At which biaxial strain in the (001) plane does the volume per atom of SiPbO3 (cubic perovskite) come to 10.13 Å³, within 0.02 Å³? This question is addressed by rMS-RPBEl calculations performed with VASP. The search is restricted to the discrete settings -4.5, -3, -1.5 and 0 %.

Starting at 0 %, we obtain 10.44 Å³. The result to date is too high. It is established that stretching a crystal usually gives it more volume, so the search continues with -1.5 %, for which a value of 10.33 Å³ is obtained. A linear estimate from the two latest runs gives approximately -4.2 %. Running at the nearest available setting, -4.5 %, yields 10.13 Å³. Agreement with 10.13 Å³ is thus achieved within the tolerance, concluding the search after three runs.